Find, among 11 crystals that contain vanadium, one with a volume per atom of 10.4 Å³ within 0.2 Å³. Each candidate is calculated in turn with PBE in SIESTA 5.4.2.

The candidates, with their known mean atomic mass:

```json
[
  {"candidate": "NbV3O8", "structure": "Cmmm", "mean atomic mass (u)": 31.1},
  {"candidate": "TaNbV3Mn", "structure": "R3m", "mean atomic mass (u)": 80.3},
  {"candidate": "V4Ag5", "structure": "I4/mmm", "mean atomic mass (u)": 82.6},
  {"candidate": "HfTi2VSi4", "structure": "Pmm2", "mean atomic mass (u)": 54.7},
  {"candidate": "TiNbV2O8", "structure": "Cmmm", "mean atomic mass (u)": 30.9},
  {"candidate": "V6BiSb", "structure": "P-6m2", "mean atomic mass (u)": 79.5},
  {"candidate": "VSeO", "structure": "Cmmm", "mean atomic mass (u)": 48.6},
  {"candidate": "HfTaV4", "structure": "R-3m", "mean atomic mass (u)": 93.9},
  {"candidate": "V4ZnC3", "structure": "P6_3/mmc", "mean atomic mass (u)": 38.1},
  {"candidate": "ZrVSi4", "structure": "F222", "mean atomic mass (u)": 42.4},
  {"candidate": "NbVO4", "structure": "Cmmm", "mean atomic mass (u)": 34.6}
]
```

Earlier results for crystals that contain vanadium show mean atomic mass and volume per atom mostly rising together: a higher mean atomic mass, a larger volume per atom. The next candidate is chosen accordingly.

1. We start with ZrVSi4: 14.8 Å³.
2. Since the value is too high, NbV3O8 follows, its mean atomic mass being lower at 31.1 u. It yields 10.5 Å³.

Its value matches 10.4 Å³ within the tolerance, so this is the crystal looked for.